The 11 candidates are crystals that contain zinc, and the aim is an elastic constant C11 of 306.8 GPa within 6.0 GPa. Calculations use PBEsol in GPAW, one candidate per run.

Known volume per atom of the candidates, from previous calculations:

```
candidate,structure,volume per atom (Å³)
ZnHgS2,P-4m2,22.186
Zn4TeS3,P3m1,21.209
ZnCdHgS3,P3m1,23.044
ZnTe,zinc blende,27.809
ZnO,P4_2/mnm,12.344
Na2Zn2SeC,P4mm,17.237
ZnSiP2,I-42d,18.769
Mg2ZnCdTe4,P-4m2,32.022
ZnCo,CsCl type,11.393
MgHfZnSnO6,R3,11.343
Zn2Ge,antifluorite,17.485
```

Among crystals that contain zinc, a larger volume per atom has mostly gone with a lower elastic constant C11 in earlier results. The choice is guided by this.

A first calculation, for Mg2ZnCdTe4, gives 64.5 GPa. Below target, so the next candidate has a smaller volume per atom: ZnCo at 11.393 Å³, giving 213.3 GPa. The value lies below the target. A smaller volume per atom is therefore sought, and MgHfZnSnO6, at 11.343 Å³, gives 304.4 GPa. This crystal meets the target. The search was completed in three runs.